We search 12 crystals that contain cadmium for an effective electron mass of 2.14 mₑ, within 0.04 mₑ, with one PBEsol calculation in GPAW 26.7.0 per candidate.

Previously calculated band gaps of the candidates are given in the table below.

\begin{tabular}{lr}
\hline
candidate & band gap (eV) \\
\hline
Mg2Zn3CdS6 (P3m1) & 1.725 \\
Sr2CdWO6 (Fm-3m) & 2.889 \\
Mg3CdO4 (Pm) & 1.711 \\
Ta2Cd2O7 (Fd-3m) & 2.009 \\
Cd8Se7S (Pm) & 0.554 \\
K4CdAs2 (R-3m) & 0.660 \\
Cd2PbTe3 (Imm2) & 1.114 \\
MgCd2Te2S (I-4m2) & 1.093 \\
Cd4HgS5 (P6\_3mc) & 0.593 \\
MgZn3CdO5 (Cm) & 0.691 \\
ZnCd3Se4 (P3m1) & 0.568 \\
TiCdP2 (R3m) & 0.305 \\
\hline
\end{tabular}

Since earlier results for crystals that contain cadmium show that a larger band gap mostly goes with a larger effective electron mass, the choice follows this trend.

We start with TiCdP2, whose effective electron mass comes out as 1.16 mₑ. Being too low, the result calls for a larger band gap. Mg2Zn3CdS6, with 1.725 eV, gives 0.19 mₑ. Mg2Zn3CdS6 moved away from the target despite the rule of thumb, showing that the band gap does not decide alone. The search continues. A larger band gap should raise the result, so Sr2CdWO6 (2.889 eV) is calculated next, giving 2.15 mₑ. This result is within tolerance of the target, so this is the crystal sought.